**Tuning the density of Ni (fcc) by varying the share of Ni replaced by Cu**

At which share of Ni replaced by Cu does the density of Ni (fcc) come to 8.831 g/cm³, within 0.007 g/cm³? This is found out here by a series of calculations with MACE-MPA-0, carried out in MACE 0.3.16. Calculations can be run only at the following settings: 0, 25, 50, 75 and 100 %.

First, the calculation is run at 50 %, giving 8.851 g/cm³. Here the result lies too high. To find out which way to go, a second run is needed, and it is made at 0 %. A value of 8.928 g/cm³ is obtained.

The last step went in the wrong direction, so the next run is made on the other side, at 75 %. It gives 8.834 g/cm³. The required accuracy has been reached, and the search is finished with three runs.